**Looking through germanium-doped crystals for the right substitution energy**

The search ran over 13 germanium-doped crystals, looking for a substitution energy of 1.061 eV within 0.100 eV. Candidates were calculated one after another with PET-MAD-S 1.6 in UPET.

The table below gave the change in volume per atom for every candidate, taken from earlier calculations.

```json
[
  {"candidate": "Ga5SbAs4", "crystal structure": "R3m", "defect": "Ge-doped, cell of 30 atoms", "change in volume (%)": -0.1},
  {"candidate": "Ti2Al9W", "crystal structure": "P4/mmm", "defect": "Ge-doped, cell of 24 atoms", "change in volume (%)": 0.0},
  {"candidate": "ZnAl2O4", "crystal structure": "spinel", "defect": "Ge-doped, cell of 28 atoms", "change in volume (%)": 1.3},
  {"candidate": "Al2Ru", "crystal structure": "I4/mmm", "defect": "Ge-doped, cell of 48 atoms", "change in volume (%)": 0.1},
  {"candidate": "AlCu", "crystal structure": "C2/m", "defect": "Ge-doped, cell of 30 atoms", "change in volume (%)": 0.2},
  {"candidate": "GaInAs2", "crystal structure": "P-4m2", "defect": "Ge-doped, cell of 32 atoms", "change in volume (%)": -0.9},
  {"candidate": "Ti2CN", "crystal structure": "P4/mmm", "defect": "Ge-doped, cell of 32 atoms", "change in volume (%)": 3.8},
  {"candidate": "Ga4As3N", "crystal structure": "P-43m", "defect": "Ge-doped, cell of 32 atoms", "change in volume (%)": 0.2},
  {"candidate": "ScAlAs2", "crystal structure": "R-3m", "defect": "Ge-doped, cell of 28 atoms", "change in volume (%)": 0.8},
  {"candidate": "In5As2P3", "crystal structure": "R3m", "defect": "Ge-doped, cell of 30 atoms", "change in volume (%)": 0.2},
  {"candidate": "Nb3Sb", "crystal structure": "Pm-3n", "defect": "Ge-doped, cell of 32 atoms", "change in volume (%)": -0.8},
  {"candidate": "GaInTe2", "crystal structure": "R-3m", "defect": "Ge-doped, cell of 28 atoms", "change in volume (%)": 0.4},
  {"candidate": "GaInAsP", "crystal structure": "Pm", "defect": "Ge-doped, cell of 24 atoms", "change in volume (%)": 0.1}
]
```

Earlier results for germanium-doped crystals showed that those with a larger change in volume per atom mostly had a higher substitution energy. We used that to guide the choice.

1. We picked Ge-doped Nb3Sb to start with, and it came out at 0.138 eV.
2. Since the result was below the target, we moved to a larger change in volume per atom and took Ge-doped Ga5SbAs4 (-0.1 %), which gave 1.000 eV.

So this crystal was the one, and the search ended.